The search described here concerns the biaxial strain in the (001) plane at which the in-plane stress of TaW6Mo (P2/m) attains -10.522 GPa, allowing a deviation of 1.000 GPa. It relies on calculations with EAM, run in LAMMPS. For this purpose, computations are limited to the values -2, -1, +1 and +2 %.

The first run, at -1 %, gives -5.269 GPa. It is known that more stretching needs more tensile stress. As the value at this stage is too high, the search proceeds to -2 %, which gives -10.841 GPa. This value lies within the tolerance, and the search concludes. Interpolation between the runs places the exact value of -10.522 GPa at about -1.94 %.